Finding the biaxial strain in the (001) plane that sets the density of V2In2S3O3 (C2)

We ask at which biaxial strain in the (001) plane the density of V2In2S3O3 (C2) reaches 4.550 g/cm³, within 0.006 g/cm³. PBE calculations in the unnamed code answer this. Calculations are available only at -0.8, 0, +0.8 and +1.6 %.

At 0 %, the result is 4.633 g/cm³.
The value so far is too high. Since stretching a crystal usually lowers its density, the next run uses +1.6 %. It gives 4.548 g/cm³.
At +1.6 %, the result is 4.548 g/cm³. This is within the tolerance. The search needed two runs.